### Finding the right formation energy among crystals that contain scandium

We looked among 12 crystals that contain scandium for one whose formation energy came to −0.6242 eV/atom, within 0.1000 eV/atom, calculating one candidate after another with PBEsol in VASP.

Earlier calculations had already given the mean nearest-neighbour distance of each candidate, as listed below.

```json
[
  {"candidate": "SrScSi2Sn2", "structure": "Amm2", "mean nearest-neighbour distance (Å)": 2.8862},
  {"candidate": "ScNb2InO8", "structure": "P2", "mean nearest-neighbour distance (Å)": 1.9453},
  {"candidate": "ScZnAlO4", "structure": "Imma", "mean nearest-neighbour distance (Å)": 1.9581},
  {"candidate": "LaSc2S4Br", "structure": "P4/mmm", "mean nearest-neighbour distance (Å)": 2.5587},
  {"candidate": "Sc2Hf2Cu3Ag", "structure": "I4mm", "mean nearest-neighbour distance (Å)": 2.7793},
  {"candidate": "Y2ScAlO6", "structure": "R3", "mean nearest-neighbour distance (Å)": 2.0130},
  {"candidate": "Sc3GaIn2N6", "structure": "Pm", "mean nearest-neighbour distance (Å)": 2.2058},
  {"candidate": "Sc5AlIn2N8", "structure": "P2", "mean nearest-neighbour distance (Å)": 2.1771},
  {"candidate": "ScHf2AgO6", "structure": "I-42m", "mean nearest-neighbour distance (Å)": 2.1291},
  {"candidate": "CsScBr3", "structure": "P6_3/mmc", "mean nearest-neighbour distance (Å)": 2.9257},
  {"candidate": "ScAl2Sb3", "structure": "P-6m2", "mean nearest-neighbour distance (Å)": 2.8450},
  {"candidate": "LaYScTl9", "structure": "P3m1", "mean nearest-neighbour distance (Å)": 3.2238}
]
```

The choice of candidates drew on a pattern seen earlier in crystals that contain scandium: where the mean nearest-neighbour distance was larger, the formation energy was mostly higher as well.

LaSc2S4Br was calculated first. Its formation energy came to −1.8847 eV/atom.

The value was too low, pointing to a larger mean nearest-neighbour distance. The next candidate, CsScBr3 with 2.9257 Å, gave −1.8520 eV/atom.

That was too low, so the next candidate had a larger mean nearest-neighbour distance: LaYScTl9, with 3.2238 Å. It gave −0.2854 eV/atom.

The search ended without a match. Judging by the results so far and the rule that had guided the search, the crystal we wanted should have had a mean nearest-neighbour distance between 2.9257 Å and 3.2238 Å, yet none of the untried candidates fell in that range. The closest result, after three runs, was that of LaYScTl9, at −0.2854 eV/atom.